To find which of 12 crystals of three elements reaches a maximum zone-centre phonon frequency without LO shift of 586.0 cm⁻¹ within 40.0 cm⁻¹, the candidates are calculated in turn with AM05 in SIESTA 5.4.2. For each candidate, the volume per atom is already known from previous calculations and is listed below.

```json
[
  {"candidate": "TiMoN2 (P6_3/mmc)", "volume per atom (Å³)": 9.63},
  {"candidate": "CsSe3Cl (R3m)", "volume per atom (Å³)": 43.09},
  {"candidate": "InBN2 (P3m1)", "volume per atom (Å³)": 10.53},
  {"candidate": "GeSnO4 (Cmmm)", "volume per atom (Å³)": 11.12},
  {"candidate": "VMoH (Cm)", "volume per atom (Å³)": 10.27},
  {"candidate": "Mg2Zn3Se5 (R3m)", "volume per atom (Å³)": 24.81},
  {"candidate": "MgHg2O3 (Cmc2_1)", "volume per atom (Å³)": 15.12},
  {"candidate": "ZrSiS (P4/nmm)", "volume per atom (Å³)": 16.61},
  {"candidate": "InCu2Sb (P-6m2)", "volume per atom (Å³)": 18.62},
  {"candidate": "YGaN2 (P-4m2)", "volume per atom (Å³)": 14.65},
  {"candidate": "CaIn2Te4 (I-4)", "volume per atom (Å³)": 35.35},
  {"candidate": "Sc2AlN3 (P-3m1)", "volume per atom (Å³)": 10.25}
]
```

Earlier results for crystals of three elements show that those with a larger volume per atom mostly have a lower maximum zone-centre phonon frequency without LO shift. The next candidate is chosen with this in mind. The search begins with Mg2Zn3Se5, which gives 327.9 cm⁻¹. To bring the value up, the next candidate should have a smaller volume per atom. The choice is InCu2Sb, at 18.62 Å³, which gives 244.8 cm⁻¹. The value for InCu2Sb went in the wrong direction, despite what the volume per atom suggested. The volume per atom alone does not fix the result, so the search carries on. Because the value is too low, the search turns to TiMoN2, which has a smaller volume per atom (9.63 Å³). The calculation gives 632.0 cm⁻¹. From the last two points, a straight line predicts a volume per atom of roughly 10.70 Å³. The nearest remaining crystal is InBN2, with 10.53 Å³. It yields 1137.2 cm⁻¹. The result for InBN2 moved away from the target, against the rule of thumb, so the volume per atom is not all that decides the outcome. The search continues. Since the value is too high, a candidate with a larger volume per atom is chosen next. This is ZrSiS, whose volume per atom is 16.61 Å³, and its result is 377.6 cm⁻¹. By a straight line through the two latest results, the target lies near a volume per atom of 14.94 Å³. So next is MgHg2O3, at 15.12 Å³: 571.9 cm⁻¹. This value matches 586.0 cm⁻¹ within the tolerance, so this crystal is the one that was looked for.